Which strain along [001] under uniaxial stress brings the uniaxial stress of Sr2TiNbO6 (P4/mmm) to -3.7 GPa, within 0.6 GPa? PET-OMAD-S calculations in UPET 0.3.1 give the answer. Runs are possible only at -2, -1, +1 and +2 %.

A first run at -2 % yields -6.9 GPa. The value so far is too low. Since more stretching needs more tensile stress, the next run uses +1 %, which gives 2.8 GPa. A straight line through the last two runs reaches the target at about -1.0 %. The nearest available setting, -1 %, gives -3.3 GPa. This meets the target of -3.7 GPa within tolerance, and no further runs are needed.